Locating the share of In replaced by Y that yields a desired lattice parameter a for In2O3 (Pbcn)

This section locates the share of In replaced by Y at which the calculated lattice parameter a of In2O3 (Pbcn) equals 8.2006 Å, within 0.0200 Å. All runs use PBEsol in the unnamed code. Calculations are available only at 0, 25, 62.5, 75 and 100 %.

We start at 25 % and obtain 8.0303 Å. Too low, but a single point leaves the direction open, so a second run follows at 75 %. It yields 8.1871 Å. The search is complete after two runs, since this value matches the target within the tolerance.